This workflow searches 17 crystals of space group P4_2/nmc for one whose minimum direct gap equals 5.145 eV to within 0.200 eV, calculating candidates one after another with PBEsol in VASP. Earlier calculations already provide the mean nearest-neighbour distance for every candidate, and these values are collected in the following table.

| candidate | mean nearest-neighbour distance (Å) |
|---|---|
| Zn3P2 | 2.3422 |
| CsInCl4 | 2.5630 |
| Pb2OF2 | 2.3521 |
| ZrO2 | 2.0768 |
| ZrSe2 | 2.6750 |
| ZrS2 | 2.5381 |
| Ge2OF2 | 1.9606 |
| Mg3As2 | 2.6028 |
| CsScCl4 | 2.5266 |
| KClO4 | 1.7008 |
| NaClO4 | 1.6355 |
| RbClO4 | 1.7260 |
| Sn2OF2 | 2.2533 |
| CsLuCl4 | 2.6104 |
| SnO2 | 2.0369 |
| LiClO4 | 1.5594 |
| CsClO4 | 1.7567 |

Earlier results for crystals of space group P4_2/nmc indicate that a larger mean nearest-neighbour distance mostly goes with a smaller minimum direct gap, and the workflow uses this to choose among the candidates. Starting the search, ZrO2 is calculated first and gives 4.095 eV. This is too low, so the next candidate should have a smaller mean nearest-neighbour distance. The choice is Ge2OF2, whose mean nearest-neighbour distance is 1.9606 Å, and it gives 2.717 eV. Here the rule of thumb fails: Ge2OF2 moves the result away from the target, showing that the mean nearest-neighbour distance alone does not determine it. The workflow continues with another candidate. Since the result lies below the target, a crystal with a smaller mean nearest-neighbour distance is taken next: LiClO4, at 1.5594 Å, which gives 5.510 eV. Drawing a straight line through the two most recent results places the target near a mean nearest-neighbour distance of 1.6118 Å. The nearest remaining crystal is NaClO4, at 1.6355 Å, which yields 5.081 eV. Since the result lies within the tolerance around the target of 5.145 eV, this crystal is the one sought, and the search is complete.